On the strain along [010] under uniaxial stress required for a given transverse strain of ZrHf2Te3Se3 (Cm)

For ZrHf2Te3Se3 (Cm), the strain along [010] under uniaxial stress is sought at which the transverse strain comes to 0.203 %, within 0.040 %. Each run is a calculation with PBE+D3(BJ) in VASP 6.6.1. The set of settings at which calculations were possible is limited to -2, -1, +1 and +2 %.

Calculated at +2 %, the value is −0.428 %.

At this stage the result is too low. It is known that a crystal that is stretched in one direction usually shrinks across it, and the search therefore moves to −1 %. This setting gives 0.210 %. This lies within the tolerance around the target of 0.203 %, and the search ends after two runs.